## Matching a set band gap across crystals that contain aluminium

The search covers 13 crystals that contain aluminium. Its aim is a band gap of 2.7 eV, within 0.1 eV. Each step is one calculation with TPSS in VASP.

Each candidate has a mean nearest-neighbour distance from earlier calculations. These values are collected in the table.

```
candidate    structure  mean nearest-neighbour distance (Å)
Al2GaN3         I4/mmm                               2.0347
YAlO3         P6_3/mmc                               1.9376
ZnAl4CdO8        F-43m                               1.9482
ScAlO3             R3m                               1.8756
Zr10AlSnPb6      P-31m                               2.9216
InAlN2             R3m                               1.9575
VAlFe2         Heusler                               2.4513
AlInSbAs          Pmm2                               2.6042
Al4Sb3N          P-43m                               2.2514
Al2NiRu         P4/mmm                               2.5411
ScAlN2            R-3m                               2.1239
InAlSb2            R3m                               2.7266
InAlN2            R-3m                               2.1499
```

Earlier results for crystals that contain aluminium show a trend. Those with a larger mean nearest-neighbour distance mostly have a smaller band gap. This guides the choice of candidate. For VAlFe2, the first candidate, the band gap is 0.0 eV. This is below the target. The next candidate should have a smaller mean nearest-neighbour distance. The choice is ScAlO3 (1.8756 Å), which gives 2.7 eV. This result meets the target of 2.7 eV. The search ends with this crystal.